Calculations at the MACE-MPA-0 level with MACE 0.3.16 were used to find the strain along [110] under uniaxial stress for which the density of Sr2NbRuO6 (P4/mmm) equals 5.755 g/cm³ to within 0.004 g/cm³. The available settings are restricted to -2, -1, 0, +1 and +2 %.

A value of 5.794 g/cm³ resulted from the initial run at 0 %.

The value obtained so far was too high. Since stretching a crystal usually lowers its density, the search moved to +1 %, which gave 5.775 g/cm³.

From a straight line through the two most recent points, the target is expected at about +2.1 %. The run at +2 %, the nearest available setting, yielded 5.754 g/cm³.

Agreement within the tolerance was thereby reached after three runs, and the search was ended.

A complete list of the runs, given in the order of execution, is provided in the table below.

| strain (%) | density (g/cm³) |
|---|---|
| 0 | 5.794 |
| 1 | 5.775 |
| 2 | 5.754 |